Which biaxial strain in the (100) plane gives Ge2SiN4 (I-42d) a volume per atom of 10.46 Å³? A deviation of up to 0.01 Å³ is accepted. The volume per atom is calculated with r2SCAN in VASP. The available settings are -2.25, -1.5, -0.75 and 0 %. No others can be computed.

A first calculation at 0 % gives 10.69 Å³. So far the result is too high. We know that stretching a crystal usually gives it more volume. That points to -1.5 %, which gives 10.54 Å³. Assuming a straight line through the last two runs, the target falls at about -2.30 %. The nearest setting, -2.25 %, gives 10.47 Å³. This is within the tolerance. The search ends.